The question was which of 11 films with (111) faces that contain chlorine has a minimum direct gap of 5.198 eV, within 0.100 eV. I calculated the minimum direct gap one candidate at a time with PBEsol in GPAW.

Earlier calculations already give the mean nearest-neighbour distance of every candidate, listed below.

| candidate | crystal structure | film | mean nearest-neighbour distance (Å) |
|---|---|---|---|
| Rb2SnCl6(111) | Fm-3m | 5.8 Å | 2.651 |
| Ge4Cl(111) | – | 13 Å, H-capped, Cl at the surface | 2.340 |
| CaClF(111) | – | 8 Å, F at the surface | 2.778 |
| Cs2HfCl6(111) | Fm-3m | 11.9 Å | 2.699 |
| Cs2TiCl6(111) | Fm-3m | 5.9 Å | 2.601 |
| Cs2TeCl6(111) | Fm-3m | 6.0 Å | 2.763 |
| SrCl2(111) | fluorite | 4.0 Å | 3.020 |
| Rb2TiCl6(111) | Fm-3m | 11.4 Å | 2.576 |
| Si4Cl(111) | – | 13 Å, H-capped, Cl at the surface | 2.239 |
| CaICl(111) | – | 8 Å, I at the surface | 2.969 |
| Sr3Cl2F4(111) | – | 10 Å, Cl at the surface | 2.569 |

Among films with (111) faces that contain chlorine, a larger mean nearest-neighbour distance has mostly gone with a larger minimum direct gap in earlier results. That steered which candidate I picked next.

I started with Si4Cl(111), which gave 1.522 eV.

The value was below the target. Going to a larger mean nearest-neighbour distance meant Cs2TeCl6(111), at 2.763 Å, which gave 2.966 eV.

With the result too low, CaICl(111) came next because of its larger mean nearest-neighbour distance (2.969 Å). It gave 4.408 eV.

To bring the value up, I chose SrCl2(111), with a larger mean nearest-neighbour distance of 3.020 Å, and it gave 5.232 eV.

Since this is within the tolerance, this crystal is the answer, found after four runs.